To find which of 11 crystals that contain indium has a maximum zone-centre phonon frequency without LO shift within 20 cm⁻¹ of 547 cm⁻¹, I calculated the candidates in turn with r2SCAN, using the unnamed code.

For each candidate, the mean nearest-neighbour distance is known from calculations done before:

| candidate | structure | mean nearest-neighbour distance (Å) |
|---|---|---|
| La2TiInO6 | R-3 | 2.117 |
| In5SbAs3P | R3m | 2.637 |
| In2Pd | antifluorite | 2.769 |
| GaIn2Cu3O6 | C2/m | 1.906 |
| GaIn6As7 | R3m | 2.602 |
| GaInS3 | R3c | 2.414 |
| InAu2Sb | P-6m2 | 2.821 |
| Al2Ga3InAs6 | P31m | 2.467 |
| In2Cu | I4/mcm | 2.769 |
| In3As2P | Pmm2 | 2.598 |
| In2PN | P3m1 | 2.274 |

I chose with one rule in mind: for crystals that contain indium, earlier results show the mean nearest-neighbour distance and the maximum zone-centre phonon frequency without LO shift mostly move in opposite directions, so a larger mean nearest-neighbour distance points to a lower maximum zone-centre phonon frequency without LO shift. The first crystal I calculated was InAu2Sb, which gave 156 cm⁻¹. As the last result was too low, the search moved to a smaller mean nearest-neighbour distance and took In2PN (2.274 Å), giving 497 cm⁻¹. Following a straight line through the last two results, the target lies at a mean nearest-neighbour distance of about 2.194 Å. The nearest crystal left is La2TiInO6 (2.117 Å), and its result was 675 cm⁻¹. I've now made three runs in total and found no crystal that fits. Given the rule I followed in choosing candidates, the results point to a mean nearest-neighbour distance somewhere from 2.117 Å to 2.274 Å, yet no remaining candidate sits in that interval. In2PN came nearest, with 497 cm⁻¹.